## Finding the biaxial strain in the (0001) plane that gives LiFe6Ge3Sn (R3m) the wanted maximum atomic spin moment

The goal is to find the biaxial strain in the (0001) plane at which the maximum atomic spin moment for LiFe6Ge3Sn (R3m) comes to 1.94 μB, within 0.01 μB. I ran PBE calculations in VASP at several settings. Keep in mind that runs are only possible at -2.4, -1.6, -0.8 and 0 %, so the answer has to be one of those settings.

Starting at 0 %, the result is 2.14 μB. Since the first run used an extreme setting and its value was too high, the search can only move one way from there. The next run, with -0.8 %, gave 2.10 μB.

Still not there, though the change went the right way. The next run, at -2.4 %, gives 1.94 μB. This one is inside the tolerance, which ends the search.